Among 14 crystals of space group F-43m that contain oxygen, we look for a density of 3.6 g/cm³, within 0.1 g/cm³, by computing one candidate at a time with PBE in VASP.

For every candidate, the mean atomic mass is already known and appears in the table below.

```
candidate   mean atomic mass (u)
LiTi4TlO8                   37.9
KLiTi4O8                    26.1
SrDyPbSbO6                  67.5
SrMgTaAlO6                  41.6
RbLaMgMoO6                  44.1
KNaTaNbO6                   43.2
CaEuHfTiO6                  51.4
BaCaZrTiO6                  41.2
CsRbW4O12                   63.7
SrCaNbFeO6                  37.2
LaTiAlSnO6                  42.8
SrZrTiSnO6                  44.1
KNbCdWO6                    52.4
NaLaHfNbO6                  52.9
```

We select candidates using earlier results for crystals of space group F-43m that contain oxygen, in which a higher mean atomic mass mostly accompanies a higher density.

The search begins with BaCaZrTiO6, which yields 5.1 g/cm³. A lower mean atomic mass should lower the result, so we calculate KLiTi4O8, with 26.1 u, and find 3.6 g/cm³. The crystal thus meets the target of 3.6 g/cm³, and no further candidate is needed.